We look for a crystal with a mean nearest-neighbour distance of 2.5110 Å, within 0.0400 Å, among 11 crystals of two elements. Candidates are calculated one at a time with HSE06+D3, using VASP 6.6.1. The known mean atomic mass of all candidates is listed below.

```
candidate         mean atomic mass (u)
RuO4 (C2/c)                       33.0
SiTe2 (P2_1/c)                    94.4
GaSe (P6_3/mmc)                   74.3
C5F4 (P2_1/c)                     15.1
PbO (Pbcm)                       111.6
P2S3 (P2_1/c)                     31.6
HfS2 (CdI2 type)                  80.9
Bi2Te3 (R-3m)                    160.2
C5Br4 (P2_1/c)                    42.2
C5Cl4 (P2_1/c)                    22.4
HgBr (I4/mmm)                    140.2
```

Earlier results for crystals of two elements show that those with a higher mean atomic mass mostly have a larger mean nearest-neighbour distance. This guides the choice of candidates.

Starting with P2S3, the calculated mean nearest-neighbour distance is 2.1097 Å. That is too low. A candidate with a higher mean atomic mass is needed, so GaSe (74.3 u) comes next and gives 2.4526 Å. A linear estimate puts the target at a mean atomic mass of about 81.6 u. Of the remaining crystals, HfS2 comes closest with 80.9 u, and its calculation gives 2.5322 Å. This crystal meets the requirement, and the search ends here.